The question is which strain along [1-100] under uniaxial stress brings the transverse strain of Ti (P6/mmm) to -0.35 %, within 0.07 %. Calculations with spline MEAM in LAMMPS 22 Jul 2025 answer it. The available settings are limited to -2.4, -1.2, +1.2 and +2.4 %.

First run, at -1.2 %: 0.37 %.

Current result: too high. Because a crystal that is stretched in one direction usually shrinks across it, the search moves to +1.2 %. Result: -0.37 %.

This meets the target. Result: +1.2 %, -0.37 %, after two runs.

Interpolating between the runs gives about +1.14 % for exactly -0.35 %.